For 11 crystals that contain germanium, a density of 5.12 g/cm³ is sought, within 0.20 g/cm³. One candidate at a time is calculated, using PBE in VASP 6.6.1. The table below gives the known mean atomic mass of every candidate.

```
candidate             mean atomic mass (u)
AgGeB4 (Pmmm)                           37
Ti2Ge3SnO9 (P4/mmm)                     38
Si7Ge (P-4m2)                           34
Cd2AuPtGe2 (R-3m)                      127
Hf4Ti2SiGeO16 (Pmmm)                    49
CeCuAgGe2 (I-4m2)                       91
GaInGeS4 (I-4m2)                        55
Zr2HfGeO8 (P-4m2)                       47
GePb6C5 (Cm)                           115
Ge5Pb3 (P3m1)                          123
Si3Ge3SnC (Cm)                          54
```

It has been found for crystals that contain germanium that, where the mean atomic mass is higher, the density is mostly higher as well. This guides the search.

The first choice is Zr2HfGeO8, with a result of 6.90 g/cm³. This is too high. So a crystal with a lower mean atomic mass is taken next: Si7Ge, with 34 u. It gives 2.69 g/cm³. From a straight line through the last two results, about 42 u is expected for the mean atomic mass. Ti2Ge3SnO9 is nearest among those left, with 38 u. It gives 5.20 g/cm³. This crystal is accordingly the one looked for, and no further crystals are examined.